Locating a wanted band gap among crystals that contain aluminium

The question addressed here is which of 12 crystals that contain aluminium has a band gap of 5.18 eV, within 0.20 eV. The band gap is calculated with SOGGA11 in VASP 6.6.1 for one candidate at a time.

The mean nearest-neighbour distance of each candidate, known from earlier calculations, is listed in the following table.

```
candidate	mean nearest-neighbour distance (Å)
Mg2AlAgS4 (I-4)	2.362
InAlN2 (P-4m2)	1.974
Al2WMo5 (P-4m2)	2.548
CaAlAsO (P6_3mc)	2.090
AlGa3Sb4 (Amm2)	2.661
Al2RuMo5 (P-4m2)	2.521
CaAlPO (P6_3mc)	2.064
BaAl2O4 (P6_322)	1.933
BaAlGaO4 (P6_3)	1.945
VAl2Mo5 (P-4m2)	2.530
Al2Mo3 (P4/mbm)	2.541
AlAg2 (I4/mmm)	2.777
```

Earlier results for crystals that contain aluminium show that those with a larger mean nearest-neighbour distance mostly have a smaller band gap, and this trend guides the choice of candidates.

Starting with Mg2AlAgS4, the calculation gives a band gap of 2.30 eV. With the value too low, the next choice is BaAl2O4, which has a smaller mean nearest-neighbour distance of 1.933 Å and gives 5.07 eV. This time the result, 5.07 eV for BaAl2O4, meets the target, and two runs were needed in all.